Using PBEsol in Quantum ESPRESSO 7.5, we determine the pressure at which BaZrCl2O2 (P4mm) attains a band gap of 2.274 eV, to within 0.020 eV. We compute this quantity only at 0, 4, 8 and 16 GPa.

A first calculation at 0 GPa gives 1.853 eV. Because the first run sits at an extreme setting and its value falls short of the target, every remaining candidate lies on one side. The next run uses 8 GPa and yields 2.088 eV. The straight line through the two most recent points crosses the target at roughly 14.3 GPa. Running at 16 GPa, as close as the settings allow, gives 2.270 eV. With this value inside the tolerance around the target of 2.274 eV, the search concludes.

The complete set of runs, in the order we ran them, is as follows.

```json
[
  {"pressure (GPa)": 0, "band gap (eV)": 1.853},
  {"pressure (GPa)": 8, "band gap (eV)": 2.088},
  {"pressure (GPa)": 16, "band gap (eV)": 2.270}
]
```